# Locating, among crystals of four elements, a crystal of given minimum direct gap

The question here is which of 10 crystals of four elements has a minimum direct gap of 0.698 eV, to within 0.060 eV. I calculated the minimum direct gap of the candidates one after another with vdW-DF-cx, using SIESTA 5.4.2. The crystal structures were relaxed beforehand with rVV10. The following table lists the mean atomic mass, already known for every candidate.

```
candidate   structure  mean atomic mass (u)
LaNbPb2O6        Pmm2                    74
WMo3Te6Se2       Imm2                   116
GeBi3SbS7        P3m1                    87
NbPb2BiO6        Pmm2                    81
Y3GeSbS7         P3m1                    57
NbPb2SbO6        Pmm2                    73
Sc2GeTe2S2        R3m                    69
GeBi2Sb2S7       P3m1                    80
GeSb2Te2S2        R3m                    91
AlGa2BN4           Cm                    29
```

I chose candidates using a trend seen in earlier results for crystals of four elements: those with a higher mean atomic mass mostly have a smaller minimum direct gap.

The first candidate was Y3GeSbS7, for which I obtained a minimum direct gap of 1.205 eV.

The result lies above the target, which calls for a higher mean atomic mass. I took LaNbPb2O6, at 74 u, and its calculation gave 2.048 eV.

With LaNbPb2O6, the value went the wrong way, despite the rule of thumb. I conclude that the mean atomic mass is not all that counts, and I continued with the remaining candidates. Since the result is above the target, the next candidate was WMo3Te6Se2, with a higher mean atomic mass of 116 u. This gave 0.699 eV.

This agrees with 0.698 eV within the tolerance, so no further candidates needed to be examined.